The task: find the thickness of a film with (0001) faces at which the density of states near the Fermi level of Ti (hcp) comes to 2.20 states/eV per atom, within 0.03 states/eV per atom. The runs use PBE in GPAW. For this search, the available settings are 6.9, 9.2, 11.5 and 13.8 Å. Values in between cannot be calculated.

The first run, at 11.5 Å, gives 1.54 states/eV per atom.

This falls short of the target. A single point cannot show the way. At 6.9 Å, the second run gives 2.21 states/eV per atom. The result matches 2.20 states/eV per atom within the tolerance. We stop here.